Finding the strain along [1-100] under uniaxial stress that gives CuCl (wurtzite) the wanted uniaxial stress

Problem: at which strain along [1-100] under uniaxial stress does the uniaxial stress of CuCl (wurtzite) reach 0.5 GPa, to within 0.1 GPa? We answer this with PBE calculations in the unnamed code. Keep in mind that calculations are available only at -1.6, -0.8, +0.8 and +1.6 %, so the answer has to be one of these settings.

At +0.8 %, the first calculation yields 0.2 GPa. So far the result is too low. Recall that more stretching needs more tensile stress. Following that, we try +1.6 % next and obtain 0.5 GPa. The target is met within the tolerance, and the search is complete.